At which biaxial strain in the (0001) plane does the in-plane stress of Li16Nb2N8O (R-3) come to 2.5 GPa, within 0.2 GPa? We answered this with PBE calculations in VASP 6.6.1. Only -1.6, -0.8, +0.8 and +1.6 % are available as settings for the runs.

A first calculation at -0.8 % yields -1.2 GPa. It is known that more stretching needs more tensile stress. The result so far was too low, so the next setting was +1.6 %. This gave 2.4 GPa. This meets the target within the tolerance. The search required two runs.